Take CdZnS2 (P-4m2). Which biaxial strain in the (001) plane gives it a density of 4.516 g/cm³, to within 0.008 g/cm³? We'll find out by running SCAN in GPAW. Runs are possible at -2.4, -1.2, 0, +1.2 and +2.4 %. That's the full list.

At +2.4 %, the result is 4.489 g/cm³. That's our starting point.

So far the value is too low. We know that stretching a crystal usually lowers its density. So the next setting is +1.2 %. It gives 4.521 g/cm³. That is within the tolerance. We stop here.